For YCuSeO (P4/nmm), the share of Se replaced by S is sought at which the band gap equals 2.520 eV within a tolerance of 0.010 eV. The calculations use HSE06 in the unnamed code. At settings other than 0, 25, 50, 75 and 100 %, no runs could be done.

The search begins at 75 %, where the result is 2.597 eV. The value lies above the target. To establish the direction of change, a further run is made at 100 %, which yields 2.682 eV. A straight line fitted through the two latest points meets the target near 52 %. The closest setting available, 50 %, yields 2.526 eV. With this value the tolerance is met, and the search is complete.

Each of the runs discussed above appears in the table below, in order of execution.

| share replaced (%) | band gap (eV) |
|---|---|
| 75 | 2.597 |
| 100 | 2.682 |
| 50 | 2.526 |